Using r2SCAN in GPAW 26.7.0, we searched for the biaxial strain in the (100) plane at which the volume per atom of Cu3Pt (C2/m) came to 12.361 Å³, within 0.020 Å³. For this question, the available settings were -2.25, -1.5, -0.75 and 0 %, and each run used one of these values.

The search began at 0 %, with a result of 12.705 Å³. At this point the value was too high. From physics, stretching a crystal usually gives it more volume. Following this, −0.75 % was run next and gave 12.595 Å³. A linear estimate from the last two runs put the target at about −2.35 %. The closest setting available was −2.25 %, and the run there gave 12.373 Å³. Since this lay within the tolerance, no further runs were needed, and three runs had been made in total.